For CsLuTi2O6 (Amm2), I searched for the pressure that gives a minimum direct gap of 3.29 eV within 0.01 eV, using calculations with r2SCAN in VASP. My calculations are limited to the settings 0, 1.5, 3, 4.5 and 6 GPa.

I started at 0 GPa and got 3.39 eV.
The starting setting was already at the limit of the range, and the value was too high, so only one direction was left to search. The run with 3 GPa gave 3.29 eV.
That is close enough to the target of 3.29 eV, and the search ended after two runs.